To see where the density of MoTeS (R3m) comes to 7.346 g/cm³ within 0.040 g/cm³, I varied the pressure and calculated each case with LDA in CP2K 2026.2. Runs are possible only at 0, 1, 2 and 4 GPa.

I began with 4 GPa, which gave 7.418 g/cm³. The last result was too high, and since pressure raises the density, 2 GPa was the sensible next setting. That run gave 7.235 g/cm³. I could not find a setting within the tolerance. The target, 7.346 g/cm³, lies between what I got for 2 GPa and for 4 GPa, which are next to each other in the list. 4 GPa is closer, with 7.418 g/cm³, and linear interpolation suggests the target would be reached near 3.2 GPa.